### Finding the biaxial strain in the (100) plane that gives CuBiTeO (P4/nmm) a set density

For CuBiTeO (P4/nmm), we search for the biaxial strain in the (100) plane that brings the density to 8.704 g/cm³. A result within 0.020 g/cm³ counts as a match. The method is r2SCAN, and the program is VASP 6.6.1. The runs are limited to -1, 0, +1 and +2 %.

The first result, at 0 %, is 8.826 g/cm³. The value so far is too high. We know that stretching a crystal usually lowers its density. So the next run used +2 %. It gave 8.601 g/cm³. We draw a straight line through the last two results. It meets the target at about +1.1 %. So we run at +1 %, the closest available setting, and get 8.717 g/cm³. The run at +1 % gives 8.717 g/cm³. This meets the target of 8.704 g/cm³. It took three runs in total.